In this exercise we look for the strain along [100] under uniaxial stress at which Al2BP3 (I-4m2) has a transverse strain of -0.23 %, within 0.02 %. The calculations are done with PET-OMat-S in UPET. In this exercise the calculations can be carried out only at the settings -1, -0.5, +0.5 and +1 %, so the answer must be chosen from among these values.

At -1 %, the starting point, the result is 0.20 %. So far the value is too high. Since a crystal that is stretched in one direction usually shrinks across it, the next setting should lie on the side that corrects this, and we therefore try +0.5 %, which gives -0.12 %. A linear estimate from the last two points puts the target at roughly +1.02 %, so the next run is at +1 %, the nearest setting we can use. It yields -0.22 %. That is close enough to -0.23 % to meet the tolerance, and the search is therefore finished.